# A screen of crystals that contain molybdenum by transverse speed of sound

The aim is to find, among 10 crystals that contain molybdenum, a crystal whose transverse speed of sound is 4.081 km/s to within 0.100 km/s. Candidates were calculated one after another using r2SCAN in VASP 6.6.1.

Values of the mean nearest-neighbour distance from earlier calculations are available for all candidates and are shown in the table.

| candidate | mean nearest-neighbour distance (Å) |
|---|---|
| Ta4NbMo (C2/m) | 2.7847 |
| WMo (Cmmm) | 2.7389 |
| MoP (NiAs type) | 2.4575 |
| V3Mo (Fm-3m) | 2.6197 |
| VMo3 (Fm-3m) | 2.6938 |
| TaMo3C4 (Pm-3m) | 2.1947 |
| Mo3PC2 (R32) | 2.2452 |
| NbMoN2 (P-6m2) | 2.1844 |
| VNi4Mo (Pmmm) | 2.4961 |
| Hf3MoC4 (Pm-3m) | 2.2786 |

Among crystals that contain molybdenum, a larger mean nearest-neighbour distance has in earlier results mostly gone together with a lower transverse speed of sound, and the search makes use of this.

Starting with VMo3, the result is 3.395 km/s. The next candidate is VNi4Mo, selected for its smaller mean nearest-neighbour distance of 2.4961 Å, since the previous value was too low. Its result is 3.216 km/s. Against the rule of thumb, VNi4Mo takes the result further from the target. This indicates that the mean nearest-neighbour distance does not account for everything, and the search is continued. To raise the result, a candidate with a smaller mean nearest-neighbour distance is needed. Hf3MoC4, at 2.2786 Å, gives 4.072 km/s. This is the crystal that was looked for, and the search concludes after three runs.